For ZnS (wurtzite), the pressure giving a minimum direct gap of 2.22 eV within 0.02 eV is sought through PBE calculations in Quantum ESPRESSO 7.5. We considered exclusively the values 0, 2.5, 5 and 7.5 GPa.

The first run, at 0 GPa, gives 2.08 eV. Starting from the outermost setting produced a result that was too low. This leaves one side of the range, and 2.5 GPa is tried next, giving 2.23 eV.

Agreement with the target of 2.22 eV is within the tolerance, which concludes the search after two runs. Between the runs, interpolation puts exactly 2.22 eV at approximately 2.33 GPa.